Adjustment of biaxial strain in the (001) plane to meet a mean nearest-neighbour distance specification for TaNb3As2P2 (Cm)

This memo reports a search for the biaxial strain in the (001) plane at which TaNb3As2P2 (Cm) has a mean nearest-neighbour distance of 2.5470 Å, to within 0.0009 Å. All runs use PBEsol in GPAW. Only the following settings can be checked: 0, +0.75, +1.5 and +2.25 %.

First, at 0 %: 2.5357 Å. Current result: too low. It is known that stretching a crystal usually moves its atoms apart. That points to +1.5 %, which gives 2.5468 Å. This lies within tolerance of the target of 2.5470 Å, and the search ends after two runs.